# The biaxial strain in the (001) plane at which HfGeO4 (I4_1/a) attains a prescribed band gap

For HfGeO4 (I4_1/a), the biaxial strain in the (001) plane is to be found at which the band gap equals 4.360 eV within 0.040 eV. To this end, a series of calculations is performed in VASP with PBEsol. Runs were possible at -3, -1.5, 0, +1.5 and +3 % only, and the discussion below is confined to these settings.

Beginning at 0 %, the first run returns 4.223 eV. This value is below the target, and a single run does not reveal in which direction the setting should change. A second calculation is therefore made at -3 %, giving 4.531 eV. The straight line defined by the last two results crosses the target at roughly -1.3 %. The run at -1.5 %, the nearest setting, gives 4.379 eV. The result agrees with the target of 4.360 eV to within the tolerance, so no further runs are required.